For AlCuPt2 (P4/mmm), I'm looking for the strain along [110] under uniaxial stress that gives a Fermi velocity of 5.78 ×10⁵ m/s ± 0.03 ×10⁵ m/s, using LDA in Quantum ESPRESSO. The runs are limited to the following settings: -1.5, 0, +1.5 and +3 %.

Starting at +3 % gives 6.38 ×10⁵ m/s.

First run: an extreme setting, and the value is too high. There is nothing further out in that direction, so the search moves the other way. 0 % gives 6.02 ×10⁵ m/s.

Drawing a straight line through the last two results puts the target near -2.0 %. I ran the nearest setting, -1.5 %, and got 5.78 ×10⁵ m/s.

This one is inside the tolerance, and the search ends with three runs.